Searching crystals of space group R-3c that contain sulfur for a target density

This search goes through 9 crystals of space group R-3c that contain sulfur looking for a density of 4.570 g/cm³ within 0.100 g/cm³. The density of each candidate comes from a separate PBEsol calculation in VASP.

Each candidate's mean atomic mass is available from the outset and is listed below.

| candidate | mean atomic mass (u) |
|---|---|
| LuBS3 | 56.39 |
| FeCS3 | 32.81 |
| Ga2S3 | 47.13 |
| CaCS3 | 29.65 |
| NaS3N | 26.64 |
| ScBS3 | 30.39 |
| ZnCS3 | 34.71 |
| LiBiS3 | 62.42 |
| ZrHgS3 | 77.60 |

Among crystals of space group R-3c that contain sulfur, a higher mean atomic mass has mostly gone with a higher density in earlier results, and the search uses this to choose candidates. To begin, we calculate LiBiS3 and obtain 4.795 g/cm³. We need to come down, so we try LuBS3, whose mean atomic mass of 56.39 u is lower. The calculation gives 4.588 g/cm³. This crystal meets the target within the tolerance. The search took two runs in total.